## Screening crystals of space group C2/c for a specified band gap

Which of 10 crystals of space group C2/c has a band gap of 2.040 eV, within 0.100 eV? The band gap is calculated with PW91 in GPAW, one candidate at a time. The crystal structures had been relaxed with PBEsol before these calculations.

The following table gives the known mean atomic mass of each candidate.

| candidate | mean atomic mass (u) |
|---|---|
| MgH2SeO5 | 20.59 |
| Al2Si2O7 | 20.19 |
| YTaO4 | 55.64 |
| Ga2Si2O7 | 27.96 |
| Ba2TeO5 | 60.28 |
| FeHO2 | 22.21 |
| Pb2TeO5 | 77.75 |
| MgH2SO5 | 15.38 |
| MgTeH2O5 | 25.99 |
| SbO2 | 51.25 |

Among crystals of space group C2/c, those with a higher mean atomic mass have mostly had a smaller band gap in earlier results, and the search uses this.

The first candidate is MgH2SO5, with a band gap of 5.818 eV. The value lies above the target, so Ba2TeO5 is chosen for its higher mean atomic mass, 60.28 u. It yields 2.516 eV. Too high. Next is a crystal with a higher mean atomic mass: Pb2TeO5, at 77.75 u. It gives 2.070 eV. That is close enough to the target, and this crystal is the one looked for.